Finding a wanted elastic constant C11 among crystals of space group I4_1/amd

Which of 13 crystals of space group I4_1/amd has an elastic constant C11 of 129.8 GPa, within 10.0 GPa? You calculate the elastic constant C11 for one candidate at a time with PET-MAD-S 1.6 in UPET 0.3.1.

Previous calculations supply the volume per atom of all candidates, listed below.

| candidate | volume per atom (Å³) |
|---|---|
| HfO2 | 14.047 |
| V2N | 10.529 |
| BaLi4P2 | 25.208 |
| SiO2 | 8.505 |
| ZrO2 | 14.373 |
| CaWO4 | 15.079 |
| NbCu | 15.068 |
| WPbO4 | 17.308 |
| SrWO4 | 16.926 |
| ScInN2 | 11.944 |
| La2BiTe | 35.450 |
| ZrTiC2 | 11.762 |
| TiRu2 | 14.325 |

We pick candidates with a simple rule that holds for crystals of space group I4_1/amd: a larger volume per atom usually comes with a lower elastic constant C11. SiO2 comes first, with an elastic constant C11 of 496.9 GPa. That is too high, so the next candidate has a larger volume per atom: BaLi4P2, with 25.208 Å³. It gives 69.4 GPa. That is too low, so the next candidate has a smaller volume per atom: WPbO4, with 17.308 Å³. It gives 113.3 GPa. A linear estimate from the last two results points to a volume per atom near 14.339 Å³. The closest remaining candidate is TiRu2 (14.325 Å³), which yields 223.6 GPa. From a linear estimate, the target sits at a volume per atom of about 16.862 Å³. SrWO4, with 16.926 Å³, is the nearest candidate left and gives 128.3 GPa. The value is close enough to 129.8 GPa, so this crystal is the answer.